Exercise: which of 11 crystals that contain lutetium has a maximum zone-centre phonon frequency without LO shift of 738.54 cm⁻¹, within 20.00 cm⁻¹? The maximum zone-centre phonon frequency without LO shift is calculated with SevenNet-l3i5 in SevenNet, one candidate at a time.

Each candidate's bulk modulus is known from earlier calculations and is shown in the table.

```
candidate  structure  bulk modulus (GPa)
Lu4Ti3O12        R-3              158.87
LuNbO4          Cmmm              179.07
La2LuScO6      P-6m2              129.80
LuSc2AlO6         R3              168.11
LuTeF           R-3m               56.85
LuScAl2O6     P2_1/c              145.21
LaLu2YO6          Pm              133.64
Lu2Sn2O7        C2/m              112.84
Lu2ScAlO6         R3              169.92
LuYZrTa         Pmm2               82.20
LuYMgGe2        Cmmm               72.78
```

Earlier results for crystals that contain lutetium show that those with a higher bulk modulus mostly have a higher maximum zone-centre phonon frequency without LO shift. We use this to choose the next candidate.

First we calculate LaLu2YO6. This gives 590.01 cm⁻¹. This is too low. So we pick a crystal with a higher bulk modulus: Lu4Ti3O12, with 158.87 GPa. It gives 743.27 cm⁻¹. This is the crystal sought. We found it after two runs.